Which of 11 crystals of three elements has a minimum direct gap of 1.26 eV, within 0.10 eV? The minimum direct gap is calculated with PBE in Quantum ESPRESSO, one candidate at a time. Listed below is the formation energy for each candidate, taken from earlier calculations.

```
candidate                  formation energy (eV/atom)
Y3AlN4 (P-43m)                                 -1.295
VGaC2 (R3m)                                     0.358
BaLiF3 (cubic perovskite)                      -3.487
HfSi3O8 (Cmmm)                                 -2.674
Al5P4N (Imm2)                                  -0.655
TaAsO4 (Cmcm)                                  -2.016
LaNbO4 (I4_1/a)                                -3.169
CdPb2As2 (Cmc2_1)                              -0.035
LaInO3 (Pnma)                                  -2.468
ZnPb2O3 (Immm)                                 -0.954
Si2As2O (Cmc2_1)                               -0.677
```

Earlier results for crystals of three elements show that those with a higher formation energy mostly have a smaller minimum direct gap. This guides the choice.

Starting with LaNbO4 gives 4.24 eV.

Above target, so the search moves to a higher formation energy: Y3AlN4 at -1.295 eV/atom gives 0.71 eV.

Linear estimate: a formation energy near -1.587 eV/atom. The closest remaining candidate is TaAsO4 at -2.016 eV/atom, which yields 1.85 eV.

After three runs, the search ends with no crystal found. The rule behind the search, together with the results obtained, places the wanted formation energy between -2.016 eV/atom and -1.295 eV/atom. None of the remaining untried candidates lies there. Closest: Y3AlN4, with 0.71 eV.